**Finding the biaxial strain in the (100) plane at which MgSiAs2 (I-42d) reaches a wanted mean nearest-neighbour distance**

For MgSiAs2 (I-42d), we ask which biaxial strain in the (100) plane gives a mean nearest-neighbour distance of 2.4071 Å, with a tolerance of 0.0020 Å, and answer it with SCAN runs in VASP. Runs can be performed at -4.5, -3, -1.5 and 0 %, but not at any intermediate setting.

A first run at 0 % gives 2.4203 Å. Given that stretching a crystal usually moves its atoms apart, we step from a result that is too high to -3 %. There we find 2.3947 Å. By a linear estimate the target lies near -1.5 %. The nearest setting we can use is -1.5 %, which gives 2.4073 Å. This lies within the tolerance, which completes the search.